Steering the volume per atom of K4TaSbO6 (P3) with the strain along [0001] under uniaxial stress

Which strain along [0001] under uniaxial stress puts the volume per atom of K4TaSbO6 (P3) at 16.670 Å³, allowing 0.030 Å³ either way? Runs with r2SCAN in the unnamed code provide the answer. The calculations could be run only at -4.5, -3, -1.5 and 0 %.

The first run, at 0 %, gives 17.143 Å³. The result is too high. Basic physics says that stretching a crystal usually gives it more volume. This makes −1.5 % the sensible next setting. It returns 16.903 Å³.

Following a straight line through the last two points leads to about −3.0 %. The nearest setting on offer is −3 %, and it yields 16.672 Å³. The value falls within the tolerance. With three runs, the search is complete.